## Crystals that contain lead screened by minimum direct gap

Which of 13 crystals that contain lead had a minimum direct gap of 5.45 eV, to within 0.10 eV, was determined by calculating one candidate at a time with HSE06 in VASP. Before these calculations, all structures had been relaxed using r2SCAN. For all candidates, the mean atomic mass had been known in advance:

| candidate | structure | mean atomic mass (u) |
|---|---|---|
| SrHf2PbO6 | P-6m2 | 74.8 |
| Zr2TiPb3O9 | Pm | 66.4 |
| V2Pb3O8 | C2 | 65.5 |
| Si2SnPbO8 | Cmmm | 42.5 |
| ScNbPb2O6 | Amm2 | 64.8 |
| SnPb2Se3 | P-3m1 | 128.3 |
| InPbAsSe | R3m | 119.0 |
| SrTi2PbO6 | Pmm2 | 48.7 |
| CaTiPb2O6 | P4mm | 59.8 |
| Ge4PbO9 | C2 | 45.8 |
| ZrTiPb2O6 | R3m | 64.9 |
| PbTe | rock salt | 167.4 |
| MgPbSeS | Pmm2 | 85.6 |

Among crystals that contain lead, a higher mean atomic mass had mostly gone with a smaller minimum direct gap in earlier results, and the candidates were chosen accordingly.

1. The first candidate was Zr2TiPb3O9, with a minimum direct gap of 4.14 eV.
2. The result fell short of the target, and Ge4PbO9, whose mean atomic mass was 45.8 u, was chosen for its lower mean atomic mass. It gave 5.43 eV.

The result matched the target of 5.45 eV within the tolerance, so this crystal was the one sought.